We want the mean nearest-neighbour distance of Ti3Al3RhRu5 (P4mm) to be 2.622 Å, within 0.001 Å, and vary the strain along [100] under uniaxial stress to get there. The calculations use PBE in VASP. The available settings are 0, +1.5, +3 and +4.5 %. Runs at other values are not possible.

The first run, at 0 %, gives 2.609 Å.

The value so far is too low. Since stretching a crystal usually moves its atoms apart, the next setting should lie on the side that corrects this, so the next run uses +1.5 %. It gives 2.615 Å.

Drawing a straight line through the last two points puts the target near +3.2 %. We run at +3 %, the closest setting, and get 2.622 Å.

With this, the target 2.622 Å is met within the tolerance. The search is complete.